## Screening crystals that contain zirconium by mean nearest-neighbour distance

Which of 13 crystals that contain zirconium has a mean nearest-neighbour distance of 2.62 Å, within 0.03 Å? We calculate the mean nearest-neighbour distance for one candidate at a time, using MACE-MPA-0 in MACE 0.3.16.

For each candidate, the mean atomic mass is known in advance. The values are listed here.

| candidate | structure | mean atomic mass (u) |
|---|---|---|
| Zr3Ag | Cu3Au type | 95 |
| La4Zr2HfO12 | R-3 | 58 |
| ZrSe | NiAs type | 85 |
| Sr3ZrTiRuO9 | P3m1 | 43 |
| ZrHfNO | R3m | 75 |
| Sr2ZrHfO6 | C2/m | 54 |
| CaZr2PbO6 | R3m | 53 |
| MgSc2ZrO6 | P2_1/c | 30 |
| Ba4Zr5PbO15 | P4/mmm | 58 |
| ZrTiSi2 | P2_1/m | 49 |
| ZrHfN2O | I4mm | 63 |
| ZrMnO3 | R3c | 39 |
| Zr2HfCN2 | P3m1 | 67 |

For crystals that contain zirconium, earlier results show that the mean atomic mass and the mean nearest-neighbour distance mostly rise together. So a higher mean atomic mass points to a larger mean nearest-neighbour distance. I chose candidates with this in mind.

For Sr3ZrTiRuO9, the first candidate, we get 2.14 Å. That value is too low. We move to a higher mean atomic mass and take ZrHfNO, whose mean atomic mass is 75 u. The result is 2.23 Å. Since the result is too low, we look for a higher mean atomic mass. Zr3Ag has 95 u. Its result is 3.11 Å. We draw a straight line through the last two results. It meets the target at a mean atomic mass of about 84 u. The nearest remaining crystal is ZrSe (85 u). Its result is 2.75 Å. At this point no candidate is left to try in the expected range. The search rule and the earlier results put the mean atomic mass of the wanted crystal between 75 u and 85 u. The closest we found was ZrSe, at 2.75 Å. The search ends without a crystal that fits.